The question here is at which biaxial strain in the (001) plane the density of Cs2NaAlCl6 (Fm-3m) reaches 3.41 g/cm³, within 0.01 g/cm³. We answer it with PBEsol calculations in GPAW 26.7.0. The available settings are limited to -3, -2, -1 and 0 %.

Starting at 0 %, the result is 3.32 g/cm³. Our current value is too low, and stretching a crystal usually lowers its density. The search therefore moves to -1 %, which gives 3.37 g/cm³.

The last two runs, joined by a straight line, put the target at roughly -1.8 %. At -2 %, the closest setting to that, the result is 3.41 g/cm³. The result is close enough to the target, so we are done after three runs.